Screening crystals that contain magnesium by density of states near the Fermi level

This part records a search among 11 crystals that contain magnesium for a density of states near the Fermi level of 1.002 states/eV per atom, within 0.030 states/eV per atom. Each candidate was calculated on its own with rSCAN in GPAW.

From earlier calculations I already have the mean nearest-neighbour distance of every candidate. They are listed here:

```
candidate	structure	mean nearest-neighbour distance (Å)
LaMg3	Fm-3m	3.2491
YMg3	Fm-3m	3.1654
LaMg	CsCl type	3.4483
YMg	CsCl type	3.3009
Mg2Pt	antifluorite	2.7005
Mg2AuGe	F-43m	2.8937
Mg2CuGe	F-43m	2.8085
Mg2Cu2AsP	P-6m2	2.4969
MgAg	CsCl type	2.8642
SrMg3	Fm-3m	3.3321
Mg2AgGe	F-43m	2.9152
```

In my earlier results for crystals that contain magnesium, those with a larger mean nearest-neighbour distance mostly also have a higher density of states near the Fermi level. I used this to guide the choice, but only within crystals that contain magnesium. The search began with Mg2Pt, which gave a density of states near the Fermi level of 0.277 states/eV per atom. The result was below the target, so the next run was LaMg, with its larger mean nearest-neighbour distance of 3.4483 Å. It gave 1.023 states/eV per atom. Since this result is within the tolerance, I stopped here. This is the crystal the search was for.